**Which of the sulfur-doped crystals has the wanted substitution energy**

The question is which of 9 sulfur-doped crystals has a substitution energy of 2.570 eV, within 0.100 eV. The substitution energy is calculated with PBE in the unnamed plane-wave code, one candidate at a time.

Previous calculations provide the change in volume per atom for all candidates, as follows:

| candidate | crystal structure | defect | change in volume (%) |
|---|---|---|---|
| Cu3SbSe4 | I-42m | S-doped, cell of 32 atoms | -0.963 |
| Mn3O4 | I4_1/amd | S-doped, cell of 28 atoms | 3.855 |
| Hf2TiNb3N6 | P3m1 | S-doped, cell of 48 atoms | 2.053 |
| GaAlP2 | R3m | S-doped, cell of 28 atoms | 0.338 |
| GaIn5N6 | Pmm2 | S-doped, cell of 24 atoms | 4.985 |
| Ti3NbAl2C2 | P3m1 | S-doped, cell of 32 atoms | 2.329 |
| Ge3N4 | Fd-3m | S-doped, cell of 28 atoms | 5.231 |
| Si2GeN4 | Imma | S-doped, cell of 28 atoms | 5.251 |
| Al2PN | C222 | S-doped, +0.8% biaxial strain in the (110) plane, cell of 32 atoms | -0.351 |

Among sulfur-doped crystals, a larger change in volume per atom has mostly gone with a higher substitution energy in earlier results. That guided the choice here.

1. S-doped GaAlP2 comes first. The calculation gives 0.273 eV.
2. The result is below the target, so I took S-doped Mn3O4, with a larger change in volume per atom of 3.855 %. It gives 2.555 eV.

This is the crystal I was looking for, so the search ends here.